The question is at which biaxial strain in the (0001) plane the band gap of Si3Ge3N8 (P31c) reaches 4.060 eV, within 0.050 eV. I answer it with r2SCAN calculations in GPAW. Only the following settings can be run: 0, +1, +2 and +3 %.

The first run, at 0 %, gives 4.199 eV. The first run was at the end of the setting range, and its value was too high. With only one direction left, I moved to +1 %, which gave 3.967 eV. No setting meets the target. The target of 4.060 eV lies between the results for 0 % and +1 %, which are neighbours, but neither is within tolerance. The closest is +1 % with 3.967 eV. A straight line between the two results reaches 4.060 eV at about +0.6 %.